For LaFeSi (P4/nmm), the strain along [001] under uniaxial stress that gives a volume per atom of 19.942 Å³ within 0.020 Å³ is determined with SevenNet-0, using SevenNet 0.13.0. Runs are possible only at the following settings: -4.5, -3, -1.5 and 0 %.

The initial calculation is performed at −4.5 % and yields 19.661 Å³. Because stretching a crystal usually gives it more volume, and the value so far is too low, the search was moved to −1.5 %. A value of 19.931 Å³ was found. With this, 19.942 Å³ is reached within the tolerance, and no further setting is tried.